Finding the strain along [111] under uniaxial stress that gives Au3Pt (Cu3Au type) the wanted uniaxial stress

At which strain along [111] under uniaxial stress does the uniaxial stress of Au3Pt (Cu3Au type) reach -1.486 GPa, within 0.200 GPa? To answer this I ran calculations with EAM in LAMMPS. Only the settings -1, -0.5, +0.5 and +1 % can be run, and no values in between.

The first run, at -0.5 %, gave -0.764 GPa.

It is known that more stretching needs more tensile stress. As the value was too high, the next run used -1 %, and the result was -1.540 GPa. With this result the target is met within the tolerance, after two runs.